## Target effective electron mass in crystals of three elements: a candidate search

For 10 crystals of three elements, the aim is to find one with an effective electron mass of 0.346 mₑ (tolerance 0.030 mₑ). The effective electron mass was obtained one candidate at a time, using LDA in CP2K. Prior to these calculations, the geometries were relaxed using another method, rVV10.

Earlier calculations provide band gap for all candidates, as summarised below.

\begin{tabular}{lr}
\hline
candidate & band gap (eV) \\
\hline
Sn2SeS (Amm2) & 0.326 \\
AlB3N4 (Amm2) & 2.422 \\
ZnSn3O4 (P4mm) & 1.253 \\
SnPb5O6 (Pm) & 0.749 \\
Ga2Ge2O5 (P-3m1) & 0.619 \\
CdSn3O4 (P4mm) & 0.646 \\
GePbO2 (P4/nmm) & 1.117 \\
B6AsN5 (R32) & 1.441 \\
H3CCl (P2\_1/c) & 5.133 \\
B6PN5 (R32) & 1.705 \\
\hline
\end{tabular}

Among crystals of three elements, band gap and effective electron mass mostly rise together according to earlier results. This trend was used to pick the next candidate.

1. Starting with SnPb5O6, a value of 0.293 mₑ is found.
2. This is too low, so a crystal with a larger band gap is taken next: GePbO2, with a band gap of 1.117 eV. It gives 0.357 mₑ.

With the target of 0.346 mₑ matched within tolerance, the search ends at this crystal after two runs.